The question is which of 9 crystals that contain germanium has an effective electron mass of 0.59 mₑ, within 0.02 mₑ. The effective electron mass is calculated with r2SCAN+D3(BJ) in VASP, one candidate at a time. For the structures themselves, a prior relaxation with r2SCAN was used.

From earlier calculations, the minimum direct gap of each candidate is already known:

```
candidate    structure  minimum direct gap (eV)
Ge4Se7S             C2                    2.324
CsRbGe2Br6          Pm                    3.669
SiGeSn2O8         Pmmm                    1.812
Hg2Ge2N3Cl3         R3                    0.641
Si2GeSnO8           P3                    3.656
MgGeN2             R3m                    0.663
Mg2GeSnO6           Cc                    2.856
Mg2GeO4          P-3m1                    4.275
CsNaGe2Br6          Pm                    3.451
```

The choice is guided by a trend seen in earlier results for crystals that contain germanium: a larger minimum direct gap mostly goes with a larger effective electron mass. Starting with SiGeSn2O8, the result is 0.25 mₑ. That is too low, so a crystal with a larger minimum direct gap comes next: CsNaGe2Br6, whose minimum direct gap is 3.451 eV. It gives 0.58 mₑ. This one is within tolerance: CsNaGe2Br6 at 0.58 mₑ. That makes two runs in all.